## Dependence of the density of InBSb2 (R3m) on the pressure and search for a target value

The pressure at which the density of InBSb2 (R3m) reaches 6.588 g/cm³, within 0.030 g/cm³, is determined from calculations with PBEsol in GPAW 26.7.0. Runs are possible at 0, 1.5, 3 and 4.5 GPa only, and no other settings were considered.

The search is started at 0 GPa, which yields 6.056 g/cm³.

The last value was found to be too low. This points to the side of 3 GPa, because pressure raises the density, and a value of 6.405 g/cm³ was obtained with that setting.

A straight line through the last two results reaches the target at about 4.6 GPa. The nearest available setting, 4.5 GPa, gives 6.595 g/cm³.

This meets the target: at 4.5 GPa, 6.595 g/cm³ is obtained.

For reference, the full sequence of runs is provided in the table that follows.

```
pressure (GPa)  density (g/cm³)
0                         6.056
3                         6.405
4.5                       6.595
```